The following question is considered: at which strain along [1-100] under uniaxial stress is a band gap of 0.60 eV obtained for Mo2SeS3 (P3m1), within 0.01 eV? It is answered by calculations with PBE+D3(BJ) in GPAW. The settings open to calculation are restricted to 0, +1.2, +2.4 and +3.6 %.

The starting point is 0 %, for which 0.68 eV is found.

A value that is too high was obtained in the first run, which used the end point of the range of settings. The remaining settings all lie on one side of it, and +2.4 % is taken next. It gives 0.60 eV.

The tolerance is thereby met, and no further runs are needed.